We look for a crystal with a formation energy of -0.7118 eV/atom, give or take 0.1000 eV/atom, among 8 crystals that contain aluminium. The formation energy is computed for one candidate after another, with MACE-MPA-0+D3(BJ) in MACE.

Below is the mean atomic mass for all candidates, known before the search starts.

| candidate | mean atomic mass (u) |
|---|---|
| ScAl3O6 (R-3) | 22.19 |
| YAlO3 (R3m) | 32.78 |
| AlAgO2 (P3m1) | 41.71 |
| AlInAs2 (R3m) | 72.91 |
| HfAl2PbO6 (R32) | 53.56 |
| AlGaIn3N5 (R3m) | 51.12 |
| YAlS3 (R32) | 42.41 |
| AlGa2In3As3P3 (P31m) | 69.05 |

For crystals that contain aluminium, earlier calculations suggest that the mean atomic mass and the formation energy tend to rise together: a higher mean atomic mass mostly means a higher formation energy. That guides which candidate to try.

To start, we calculate YAlO3 and get -3.1111 eV/atom.

Below the target. AlGa2In3As3P3 has a higher mean atomic mass, 69.05 u, and gives -0.2373 eV/atom.

The result is too high, so the next mean atomic mass should be lower. AlGaIn3N5 has 51.12 u. It gives -0.3633 eV/atom.

The value lies above the target, and YAlS3, whose mean atomic mass of 42.41 u is lower, is tried next. The result is -1.5959 eV/atom.

No candidate left to try has a mean atomic mass between 42.41 u and 51.12 u, which is where the results so far and the search rule place the wanted crystal. The search therefore ends without finding it. For reference, the closest value was -0.3633 eV/atom, for AlGaIn3N5.